The task is to find which of 12 crystals of space group R-3m that contain fluorine has a shear modulus of 6.6 GPa, give or take 0.9 GPa. Each candidate is calculated in turn with PBEsol, using VASP. Earlier calculations already provide the formation energy of each candidate, as listed below.

| candidate | formation energy (eV/atom) |
|---|---|
| RbLuF4 | −3.734 |
| CsLuF4 | −3.711 |
| BaSnF6 | −3.099 |
| SrPbF4 | −3.164 |
| Cs2Cd2Br3F3 | −1.816 |
| LiAg3H4F8 | −1.536 |
| CsNaF2 | −2.593 |
| BaSrF4 | −3.934 |
| KClF2 | −1.709 |
| BaSrMn2F12 | −3.020 |
| NaAgF2 | −1.790 |
| KLuF4 | −3.758 |

Among crystals of space group R-3m that contain fluorine, a higher formation energy has mostly gone together with a lower shear modulus in earlier results, and the search makes use of this.

The first candidate is BaSnF6, whose shear modulus comes out at 22.6 GPa. Too high, so we move to a higher formation energy. The choice is LiAg3H4F8, whose formation energy is −1.536 eV/atom, and its result is 5.9 GPa. With this, the target of 6.6 GPa is met within the tolerance, and the search among the crystals is over.